The density is to be calculated with PET-OMat-S in UPET, one crystal at a time, until one of 16 crystals that contain silicon is found with a value of 3.459 g/cm³, within 0.200 g/cm³. Known values of the mean atomic mass for the candidates are as follows.

| candidate | structure | mean atomic mass (u) |
|---|---|---|
| Mn8Co4Si3Ge | P-43m | 52 |
| CeNi2SiGe | I4mm | 72 |
| Si6Ge5Sn | P31m | 54 |
| PtIrSi | half-Heusler | 138 |
| SrSi2 | P4_332 | 48 |
| Pd4SiGe3 | P2_1/m | 84 |
| HfTiSiGe | Pm | 82 |
| Si7Ge | R-3m | 34 |
| Si2N2O | Cmc2_1 | 20 |
| SiSnPbC | Cm | 92 |
| ZnAg2SiSe4 | I-4 | 78 |
| SiGeO4 | C222_1 | 27 |
| Si2GeP4 | P2_1/m | 36 |
| NiPdSiGe | Pm | 66 |
| SiGe3SnPbN8 | Pm | 49 |
| WMoSi4 | C2/m | 65 |

For crystals that contain silicon, earlier results suggest that the mean atomic mass and the density mostly rise together. Candidates with a higher mean atomic mass are therefore expected to have a higher density.

Candidate 1 is Si7Ge, giving 2.689 g/cm³.

The result lies below the target, which points to a higher mean atomic mass. The next candidate is Si2GeP4, with 36 u, and it gives 2.657 g/cm³.

This runs against the rule of thumb: the result for Si2GeP4 lies further from the target. The mean atomic mass is therefore not the only thing that matters, and the search proceeds. Because the last result falls short of the target, SrSi2 is taken next for its higher mean atomic mass of 48 u. Its result is 3.383 g/cm³.

The deviation is within the tolerance. The crystal sought has therefore been found after three runs.